The mean nearest-neighbour distance of BiFeO3 (R3c) depends on the biaxial strain in the (0001) plane. The aim is a value of 1.980 Å, within 0.001 Å. The runs use PBEsol0 in the unnamed code. Calculations are available only at -3, -2, -1 and 0 %.

The first run is at 0 %. It gives 1.993 Å. A result that is too high calls for a change of setting. The change is chosen because stretching a crystal usually moves its atoms apart. -2 % is taken next. It yields 1.985 Å.

A straight line through the last two runs reaches the target at about -3.3 %. The nearest available setting is -3 %. It gives 1.980 Å. The tolerance is met. The search took three runs in total.